With HSE06@PBE in GPAW 26.7.0, 13 films that contain magnesium are calculated one at a time until an electron affinity within 0.09 eV of 3.03 eV is found. Geometries were taken from a prior relaxation with PBE. For each candidate, the band gap is already available from previous calculations, as follows.

| candidate | crystal structure | film | band gap (eV) |
|---|---|---|---|
| Mg4SiGe(11-20) | R-3m | 9.0 Å | 0.89 |
| CaMgF4(010) | Cmmm | 14.3 Å | 7.96 |
| CaMgH4(001) | P2_1/m | 12.0 Å | 3.86 |
| Mg2CdHgTe4(010) | Cm | 7.0 Å | 2.31 |
| Mg3ZnO4(100) | I4/mmm | 8.5 Å | 4.02 |
| MgPbSeS(11-20) | R3m | 8.1 Å | 2.61 |
| MgSiSb2(010) | Pna2_1 | 13.5 Å | 1.27 |
| LiMgP(10-10) | P-62m | 5.7 Å | 1.04 |
| MgCdSe2(10-10) | P6_3mc | 7.5 Å | 2.24 |
| MgHgS2(11-20) | R3m | 8.3 Å | 2.58 |
| MgCdTe2(11-20) | P3m1 | 4.6 Å | 3.25 |
| MgBeO2(11-20) | P3m1 | 6.1 Å | 5.11 |
| MgZn3O4(10-10) | – | 11 Å, Mg at the surface | 2.82 |

Earlier results for films that contain magnesium show that those with a larger band gap mostly have a smaller electron affinity. This guides the choice of candidates.

The calculation of Mg3ZnO4(100), as first candidate, yields 2.24 eV.

Too low. Moving to a smaller band gap, the search takes Mg2CdHgTe4(010), whose band gap is 2.31 eV, and obtains 3.56 eV.

The last two results, taken on a straight line, point to a band gap of about 3.00 eV. The next candidate is therefore MgZn3O4(10-10) (2.82 eV), giving 3.82 eV.

Against the rule of thumb, MgZn3O4(10-10) lies further from the target than before. The band gap evidently does not decide the matter alone, and the search goes on. Since the value lies above the target, CaMgH4(001) is chosen for its larger band gap of 3.86 eV. Its result is 1.62 eV.

Estimate (straight line through the last two results): band gap about 3.19 eV. Nearest remaining: MgCdTe2(11-20) (3.25 eV). Result: 3.04 eV.

This crystal meets the target of 3.03 eV, which concludes the search after five runs.